At which biaxial strain in the (001) plane does the mean nearest-neighbour distance of TaNbN2 (Imm2) reach 2.181 Å, within 0.002 Å? We answer this with calculations using PET-OMAD-S+D3(BJ) in UPET. Runs are available at -3, -2, -1 and 0 % and at no other settings.

A first calculation at 0 % yields 2.193 Å.

A value that is too high can be corrected with some basic physics: stretching a crystal usually moves its atoms apart. So we move to −2 %. This gives 2.167 Å.

Drawing a straight line through the last two results, we expect the target near −0.9 %. We run at −1 %, the closest setting we can use, and get 2.181 Å.

This lies within the tolerance, so we are done.

It helps to collect all the runs in one place, so the table below gives them in the order they were made.

```
strain (%),mean nearest-neighbour distance (Å)
0,2.193
-2,2.167
-1,2.181
```